The aim of this part of the work was to locate the biaxial strain in the (010) plane for which the reflectance at 589 nm of AgAuS2 (C2/m) equals 41.4 % within a tolerance of 0.1 %. The calculations were carried out with r2SCAN+D3(BJ) in VASP 6.6.1. Since runs are possible only at 0, +0.75, +1.5 and +2.25 %, the answer is restricted to these values.

Starting at 0 %, we obtain 43.7 %. With the first run at the edge of the range giving too high a value, the search could continue in one direction only, and the run at +0.75 % then gave 42.7 %. From a linear estimate through the previous two runs, the target should lie at about +1.73 %. The closest setting that can be used is +1.5 %, and it gives 41.9 %. Drawing a straight line through the last two points suggests that the target is reached at roughly +1.97 %. At the nearest available setting, +2.25 %, the calculation yields 41.4 %. The result is thus within the tolerance, and the search concluded after four runs in total.